I wanted to find the strain along [0001] under uniaxial stress at which the volume per atom of Al4GaAs5 (R3m) reaches 22.269 Å³, within 0.020 Å³, using GFN1-xTB calculations in tblite. In this setup, runs are possible only at -1.2, 0, +1.2 and +2.4 %.

I began with a run at +2.4 %, which gave 22.416 Å³.

The last value was too high. Because stretching a crystal usually gives it more volume, I chose +1.2 % for the next run, and it gave 22.275 Å³. The result lies within the tolerance of the target, so no further runs are needed.